This example asks at which biaxial strain in the (110) plane the density of BaSrHf2O6 (P4/mmm) equals 7.678 g/cm³, to within 0.010 g/cm³. We answer it by calculations in VASP with PBE. Calculations are available only at the following settings: -0.8, 0, +0.8 and +1.6 %.

The search begins at −0.8 %, where the result is 7.848 g/cm³.
The value so far is too high. Since stretching a crystal usually lowers its density, the next setting should lie on the side this indicates, so we try +0.8 %. It gives 7.682 g/cm³.
This is within the tolerance of the target, so the search ends here.